Sought: the strain along [110] under uniaxial stress at which MnFeCo6 (P4/mmm) has a density of 9.97 g/cm³, within 0.01 g/cm³. Calculations with LDA in VASP 6.6.1. Only the settings -2.4, -1.6, -0.8 and 0 % are available for runs.

At 0 % the value is 9.88 g/cm³.

The result is too low, and stretching a crystal usually lowers its density. The search therefore continues with -1.6 %, giving 9.97 g/cm³. That matches 9.97 g/cm³ within tolerance, and the search stops here, after two runs.